Sought is the share of I replaced by Br that brings the mean nearest-neighbour distance of BiSbI6 (single layer) to 2.88 Å, to within 0.01 Å, as calculated with PBE in VASP 6.6.1. At settings other than 0, 16.7, 66.7, 83.3 and 100 %, no runs are possible.

Run one is made at 100 % and gives 2.85 Å. Result of the first run: too low, at an extreme setting. That leaves the settings on one side only. Next: 66.7 %, which gives 2.90 Å. A straight line through the last two runs reaches the target at about 80 %. The nearest available setting is 83.3 %, which gives 2.88 Å. This is within the tolerance, so the search ends here.